### Screening of crystals of space group F-43m for a given minimum direct gap

Among 9 crystals of space group F-43m, a crystal with a minimum direct gap of 5.161 eV, within 0.100 eV, is sought. Candidates are calculated one after another with revPBE, using GPAW. Structural relaxation had been performed separately, with PBEsol, before the values reported here were computed. Values of mean atomic mass, already available for each candidate, are as follows.

```
candidate,mean atomic mass (u)
CaLiHfNbO6,41
BaSrZrPbO6,62
TiSiO4,23
KCaNbSnO6,39
CaLiNbSnO6,35
KCaHfNbO6,45
SiCO4,17
SnSiO4,35
CaLiNbPbO6,44
```

In earlier results for crystals of space group F-43m, the mean atomic masses and minimum direct gaps mostly move in opposite directions: a higher mean atomic mass goes with a smaller minimum direct gap. The search draws on this.

Beginning with SnSiO4, the calculation yields a minimum direct gap of 2.974 eV. To bring the result up, a candidate with a lower mean atomic mass is needed. The next calculation is for SiCO4, with a mean atomic mass of 17 u, and gives 6.344 eV. The straight line defined by the two most recent results reaches the target at a mean atomic mass near 23 u. Accordingly, TiSiO4 is calculated next, its mean atomic mass of 23 u being the closest among those left. The result is 4.224 eV. The search is concluded without a match. On the basis of the results so far and the rule guiding the search, the desired crystal should have a mean atomic mass between 17 u and 23 u, yet none of the untried candidates falls within that interval. The closest result was that of TiSiO4, at 4.224 eV.